The goal is a density of 2.925 g/cm³ for Si2GeO6 (C222), within 0.010 g/cm³, by adjusting the pressure. The runs below were done with PET-OMAD-S+D3(BJ) in UPET. The set of settings is fixed at 0, 2.5, 5, 7.5 and 10 GPa, and runs outside that set are not possible.

Starting at 10 GPa, the calculation gives 3.121 g/cm³. Here it helps to recall that pressure raises the density. The value is currently too high, so the next run uses 7.5 GPa and gives 3.048 g/cm³. The linear estimate from the last two runs is about 3.3 GPa. The nearest setting I can use is 2.5 GPa, and it gives 2.921 g/cm³. That falls within the tolerance around the target, which ends the search.